We look for a density of 2.75 g/cm³, within 0.20 g/cm³, among 16 crystals that contain hydrogen. One crystal is calculated at a time. The method is PBEsol, and the program is VASP.

The mean atomic mass is already known for each candidate. It is listed below.

| candidate | mean atomic mass (u) |
|---|---|
| NaH3SO5 (Cc) | 13.8 |
| TlH3 (ReO3 type) | 51.9 |
| BaSrH3NO6 (P-6) | 28.2 |
| K2NaAlH6 (Fm-3m) | 13.4 |
| Rb4HCl3 (Imma) | 56.2 |
| SrCa3As2H2 (Fmmm) | 45.0 |
| RbAlH8N4 (P4/n) | 12.6 |
| BaCaGe2H4O8 (I-4) | 28.4 |
| KPrH2 (P-3m1) | 45.5 |
| LaH2 (rutile) | 47.0 |
| Li2PtH2 (I4/mmm) | 42.2 |
| YInAg2H8 (I-4) | 35.6 |
| HfPbH6 (C2/m) | 49.0 |
| NaAsH4O5 (P2_1/m) | 16.5 |
| CoHO2 (Pnnm) | 23.0 |
| CdHBrO (P6_3mc) | 52.3 |

Earlier results for crystals that contain hydrogen show a trend. Those with a higher mean atomic mass mostly have a higher density. This trend guides the choice of candidates.

The search starts with TlH3. The result is 5.84 g/cm³. The value exceeds the target. The search moves to a lower mean atomic mass. BaCaGe2H4O8 has 28.4 u and gives 4.15 g/cm³. This lies above the target. Next is NaAsH4O5, whose mean atomic mass is lower, at 16.5 u. Its result is 2.67 g/cm³. The search is complete after three runs. This crystal meets the target.